## Finding the share of In replaced by Ga that gives ScInN2 (R-3m) a wanted density

Question: what share of In replaced by Ga gives ScInN2 (R-3m) a density of 5.78 g/cm³, within 0.04 g/cm³? Runs at several settings with PBEsol in the unnamed plane-wave code answer it. The calculations are limited to 0, 33.3, 66.7 and 100 %, and no other settings are possible.

At 66.7 % the result is 6.05 g/cm³. This is too high, and one run does not show which way to go, so a second run is made at 100 %. It gives 5.77 g/cm³. With this, the target 5.78 g/cm³ is met within the tolerance. The search is complete.